Finding a target effective hole mass among crystals that contain iodine

Which of 12 crystals that contain iodine has an effective hole mass of 1.11 mₑ, within 0.05 mₑ? The effective hole mass is calculated for one candidate at a time, with optB88-vdW in CP2K. Earlier calculations give the band gap of each candidate. The table lists them.

| candidate | structure | band gap (eV) |
|---|---|---|
| SrPbAsI | R3m | 1.393 |
| YAgI2F2 | R3m | 0.638 |
| SnPbI4 | R-3m | 2.027 |
| ZrIN | R-3m | 0.724 |
| SrPbSbI | R3m | 1.272 |
| Pb3I5Br | P3m1 | 2.127 |
| Ge3I4Br2 | P-3m1 | 1.018 |
| ScPbAsI2 | P-6m2 | 0.759 |
| CsSnICl2 | P4/mmm | 0.646 |
| Rb4IBr3 | Pm-3m | 3.982 |
| SrPbPI | R3m | 1.558 |
| Na2SnPbI6 | P4/m | 1.244 |

A rule from earlier results applies to crystals that contain iodine. Those with a larger band gap mostly have a larger effective hole mass. So the band gap guides the choice.

We start with SrPbSbI. The result is 0.54 mₑ. Too low. We move to a larger band gap and pick Pb3I5Br (2.127 eV). The result is 1.50 mₑ. Next comes a linear estimate: a band gap of about 1.780 eV. That points to SrPbPI, whose band gap is 1.558 eV. It gives 0.82 mₑ. Draw a straight line through the last two results. It reaches the target near a band gap of 1.801 eV. The closest remaining candidate is SnPbI4 (2.027 eV), which gives 0.85 mₑ. The search ends here without a match. From the results so far and the rule behind the search, the wanted crystal should have a band gap between 2.027 eV and 2.127 eV. None of the untried candidates falls in that range. The closest result came from SnPbI4, at 0.85 mₑ.